Setting the biaxial strain in the (110) plane to obtain a target density for TiN (rock salt)

Using VASP and r2SCAN, we look for the biaxial strain in the (110) plane at which the calculated density of TiN (rock salt) equals 5.246 g/cm³, allowing a deviation of 0.010 g/cm³. Keep in mind that runs are available only at 0, +1, +2 and +3 %, so the answer has to be one of these values.

At 0 %, where we start, the calculation gives 5.393 g/cm³.

Our current result is too high, and we know that stretching a crystal usually lowers its density. This tells us which side of the range to search, and the next run, with +1 %, gives 5.317 g/cm³.

Fitting a straight line through the last two runs, we expect the target at about +1.9 %, so the next run is at +2 %, the nearest possible setting. It gives 5.244 g/cm³.

Since the value now falls within the tolerance, no further runs are needed, and the search finishes after three runs.